At what biaxial strain in the (100) plane does the band gap of SiGeO4 (Cc) reach 3.97 eV, within 0.01 eV? Calculations with BLYP in SIESTA answer this. The choice of settings is fixed. Calculations can be done at -1, 0, +1 and +2 %, and at no other values.

First try: +2 %. This gives 3.87 eV. At the end of the range, the first run gave a value that is too low. That leaves settings on one side only. Next is +1 %, which gives 3.92 eV. Draw a straight line through the last two results. It hits the target at about 0.0 %. We run the nearest setting, 0 %, and get 3.95 eV. By a straight line through the last two points, the target lies at about -0.7 %. The run at -1 %, the nearest setting, gives 3.97 eV. Close enough. The target of 3.97 eV is reached, and the search ends after four runs.